At what strain along [001] under uniaxial stress does the mean nearest-neighbour distance of InP (zinc blende) come to 2.535 Å, within 0.001 Å? To find out, we ran PBEsol calculations in GPAW at several settings. Because runs can only be done at -3, -1.5, 0, +1.5 and +3 %, the question has to be settled at one of these settings.

The first run, at 0 %, gives 2.542 Å. Our current value is too high. Physics points the way here: stretching a crystal usually moves its atoms apart. Following that, we moved to −3 % and obtained 2.535 Å. With that, the result sits within the tolerance of the target, and the search closes after two runs.